Finding the share of O replaced by F at which GeO2 (rutile) reaches a target lattice parameter a

The question addressed here is the share of O replaced by F needed for the lattice parameter a of GeO2 (rutile) to reach 4.51 Å within 0.02 Å. It is answered by r2SCAN calculations run in VASP 6.6.1. Calculations are available only at 0, 6.25, 12.5 and 25 %.

The initial run is made at 25 % and gives 4.72 Å. A value that is too high at the extreme setting of the range leaves only one direction open. The search continued with 12.5 % and obtained 4.52 Å. This meets the target 4.51 Å within the tolerance, and no further run is needed.